Here 13 crystals of three elements are screened for a volume per atom of 28.23 Å³, within 0.70 Å³. The volume per atom of each candidate is computed separately with r2SCAN+rVV10 in VASP.

Each candidate's mean atomic mass is already available. The values are given below.

| candidate | mean atomic mass (u) |
|---|---|
| SiGe3Sn2 (P3m1) | 81 |
| HfSiO4 (P-6m2) | 45 |
| Ti2Se2C (I4/mmm) | 53 |
| ZrTiSe4 (P2/m) | 76 |
| BiSbTe3 (R3m) | 143 |
| LaAlO3 (R-3c) | 43 |
| ScInN2 (Pmmn) | 47 |
| TaTl3S4 (I-43m) | 115 |
| CdSnO2 (P4mm) | 66 |
| AlInO3 (R3m) | 38 |
| TaNbSi2 (P4/mmm) | 83 |
| BaMgGa3 (I-4m2) | 74 |
| Al3GaIr4 (Im-3m) | 115 |

Earlier results for crystals of three elements point to a relation between mean atomic mass and volume per atom. A higher mean atomic mass mostly comes with a larger volume per atom. The search is guided by this relation.

The search starts with CdSnO2, which gives 16.55 Å³. Being below the target, this calls for a candidate with a higher mean atomic mass. TaTl3S4, at 115 u, gives 28.08 Å³. This crystal is therefore the one that was sought.